Runs with SevenNet-0 in SevenNet were used to locate the biaxial strain in the (001) plane at which the mean nearest-neighbour distance of BaTi2PbO6 (P4/mmm) equals 2.147 Å to within 0.001 Å. Runs are restricted to the following settings: -2.25, -1.5, -0.75 and 0 %.

The first run, at -2.25 %, gives 2.136 Å.

So far the value is too low. The next setting follows from the fact that stretching a crystal usually moves its atoms apart, which points to -0.75 %. Its result is 2.156 Å.

Drawing a straight line through the last two results gives roughly -1.43 %. The next run is at -1.5 %, the nearest available setting, and gives 2.147 Å.

That is within the tolerance, so the search stops here.